At which biaxial strain in the (0001) plane does the basal-plane Drude plasma energy of YB2 (P6/mmm) reach 5.9 eV, within 0.1 eV? To answer this I ran calculations with PBE in VASP 6.6.1. Please keep in mind that the runs are restricted to -3.6, -2.4, -1.2 and 0 %.

The first run, at 0 %, gave 5.4 eV. −1.2 % was tried next, because the first run, made at the end of the range of settings, gave a value that was too low and left candidates on one side only. It gave 5.5 eV. This was a step in the right direction but not a sufficient one, so I went on to −2.4 %. It gave 5.7 eV. Drawing a straight line through the last two results, one arrives at about −3.6 %. The closest setting available is −3.6 %, and it gave 5.9 eV. With this result the target is met within the tolerance, after four runs.